Objective: one of 11 crystals that contain oxygen with a band gap of 3.15 eV, to within 0.10 eV. Method: r2SCAN in VASP 6.6.1, one candidate per run. From earlier calculations, the candidates have the following mean nearest-neighbour distances:

\begin{tabular}{lr}
\hline
candidate & mean nearest-neighbour distance (Å) \\
\hline
CaZn3O4 (I-42m) & 2.01 \\
Hf2WGeO8 (P2) & 1.95 \\
MgHfTiO5 (Amm2) & 1.95 \\
ZrO (rock salt) & 2.29 \\
LuYO3 (R-3c) & 2.17 \\
LaAlPbO4 (I4mm) & 2.10 \\
Cd3HgO4 (Pm-3m) & 2.38 \\
GeCO4 (I-4) & 1.45 \\
ZrGeO4 (P-42\_1m) & 1.93 \\
Ba2LuRuO6 (Fm-3m) & 2.18 \\
BiO2 (I4\_1/amd) & 2.22 \\
\hline
\end{tabular}

The selection is guided by earlier results for crystals that contain oxygen: in these, the band gap mostly falls as the mean nearest-neighbour distance rises. For CaZn3O4, the first candidate, the calculated band gap is 1.92 eV. The value falls short of the target. ZrGeO4, whose mean nearest-neighbour distance is smaller at 1.93 Å, is calculated next. It gives 3.15 eV. This is the crystal that was sought, and the search ends.